At what thickness of a film with (10-10) faces does the density of states near the Fermi level of NbMo2 (P-3m1) come to 1.130 states/eV per atom, within 0.020 states/eV per atom? To find out, calculations were run with PBEsol in VASP 6.6.1. Calculations are available only at the settings 3.9, 7.7, 11.6 and 15.5 Å.

At 11.6 Å, the first calculation yields 0.765 states/eV per atom. A second point is needed, as the value is too low but one run cannot show which way to go. At 3.9 Å, the result is 1.144 states/eV per atom. This meets the target of 1.130 states/eV per atom within the tolerance, and the search concludes after two runs.